At what strain along [001] under uniaxial stress is the minimum direct gap of LiC (Immm) equal to 3.60 eV, within 0.01 eV? PBEsol calculations in CP2K 2026.2 give the answer. All geometries come from an earlier relaxation with PBE. Runs are possible only at the following settings: -1.5, 0, +1.5 and +3 %.

Starting at 0 % gives 3.55 eV. This falls short of the target. To find the direction, a second run is made at +1.5 %. The result is 3.50 eV. The last two results, joined by a straight line, hit the target at about -1.5 %. A run at -1.5 %, the nearest setting, gives 3.60 eV. This meets the target of 3.60 eV within the tolerance, and the search ends after three runs.